Here is our question. Which of 12 crystals that contain selenium has a band gap of 0.906 eV, within 0.050 eV? We calculate the band gap for one candidate at a time, using PBEsol+D3(BJ) in GPAW 26.7.0. Before these calculations, the structures were relaxed. The method used for that step was PBE. The table below lists the mean atomic mass of every candidate. These values are already known.

| candidate | structure | mean atomic mass (u) |
|---|---|---|
| Mg3Zn5Se7S | Pm | 61.5 |
| Mg2Cd2TeSe3 | Cm | 79.7 |
| Mg2Zn2TeSe3 | Cm | 68.0 |
| InCuSe2 | I-42d | 84.1 |
| Zn4TeSe3 | P-43m | 78.3 |
| Cd2HgTe2Se | Imm2 | 126.6 |
| Mg2Hg2TeSe3 | Cm | 101.8 |
| ZnCdSeS | R3m | 72.2 |
| Ag2Se | I4/mmm | 98.2 |
| AlGa2InSe6 | Cm | 75.5 |
| Cd3TeSeS | P3m1 | 96.0 |
| Zn2TeSe | P-4m2 | 84.3 |

The mean atomic mass is a good guide here. For crystals that contain selenium, earlier results show that a higher mean atomic mass mostly means a smaller band gap. We choose candidates with this in mind.

The first candidate is Mg2Zn2TeSe3. Its band gap comes out as 1.308 eV.

This result is too high. So we pick a crystal with a higher mean atomic mass. We choose Mg2Cd2TeSe3, whose mean atomic mass is 79.7 u. It gives 0.923 eV.

So this crystal matches the target of 0.906 eV. We can stop the search now.